Task: find which of 11 crystals of space group P4mm that contain arsenic has a density of 2.59 g/cm³ within 0.10 g/cm³, calculating the density with PET-OMat-S in UPET 0.3.1 for one candidate at a time.

Already available for all candidates is the mean atomic mass:

```
candidate,mean atomic mass (u)
Cu2PbAsP,88.0
Ag4SbAs,104.7
Fe2Cu2AsP,57.4
Cu2SiAsP,52.2
Zn2SnAsP,71.1
Cu2SnAsP,70.3
Y2AlCo2As,66.3
Zn2PbAsP,88.8
ZrHfAs3Se,95.6
Cu2GeAsP,61.1
Ca2Li2SbAs,48.5
```

The choice is guided by earlier results for crystals of space group P4mm that contain arsenic: a higher mean atomic mass mostly means a higher density.

The first run, for Zn2PbAsP, gives 6.10 g/cm³. To come down, the search turns to a lower mean atomic mass: Ca2Li2SbAs (mean atomic mass 48.5 u) yields 2.64 g/cm³. So this crystal is the one sought.